# The biaxial strain in the (0001) plane at which Mo2Se3S (P3m1) reaches a chosen band gap

We look for the biaxial strain in the (0001) plane that brings the band gap of Mo2Se3S (P3m1) to 0.94 eV, allowing a deviation of 0.02 eV. The runs are r2SCAN+D3(BJ) calculations carried out in VASP. Calculations are available only at -1, 0, +1 and +2 %, so the answer has to be chosen from among these settings.

At 0 %, the first run gives a value of 0.85 eV. The value is below the target, but one run alone does not show the direction, so we try +2 % next and obtain 0.48 eV.

That step went the wrong way, so the next run is at -1 %, in the opposite direction, and gives 0.95 eV. This is within the tolerance, so the search ends here after three runs. An interpolation between the runs puts exactly 0.94 eV at roughly -0.90 %.